Candidates from 12 films with (110) faces are calculated one by one with r2SCAN in VASP until one has an ionisation energy of 6.8 eV within 0.1 eV. Previously calculated band gaps of the candidates are given in the table below.

| candidate | crystal structure | film | band gap (eV) |
|---|---|---|---|
| ZnSnAs2(110) | I-42d | 8.3 Å | 0.691 |
| SiGe(110) | Imm2 | 6.9 Å, H-capped | 1.448 |
| CsYHgSe3(110) | Cmcm | 12.2 Å | 2.337 |
| Li2S(110) | antifluorite | 22.1 Å | 3.950 |
| SrF2(110) | fluorite | 16.3 Å | 6.334 |
| ZnS(110) | zinc blende | 11.4 Å | 2.932 |
| InSb(110) | zinc blende | 9.3 Å | 0.987 |
| CuI(110) | zinc blende | 8.4 Å | 2.136 |
| HfNiGe(110) | half-Heusler | 12.3 Å | 0.151 |
| BAs(110) | zinc blende | 8.5 Å | 0.701 |
| TaCrO4(110) | I4_1md | 9.3 Å | 1.710 |
| GaSb(110) | zinc blende | 4.4 Å | 1.150 |

Since earlier results for films with (110) faces show that a larger band gap mostly goes with a higher ionisation energy, the choice follows this trend.

The search begins with ZnS(110), with an ionisation energy of 6.3 eV. Too low. The next candidate has a larger band gap: Li2S(110), at 3.950 eV, gives 5.7 eV. Li2S(110) moved away from the target despite the rule of thumb, showing that the band gap does not decide alone. The search continues. Being too low, the result calls for a larger band gap. SrF2(110), with 6.334 eV, gives 6.8 eV. It is thus the crystal sought, identified after three runs.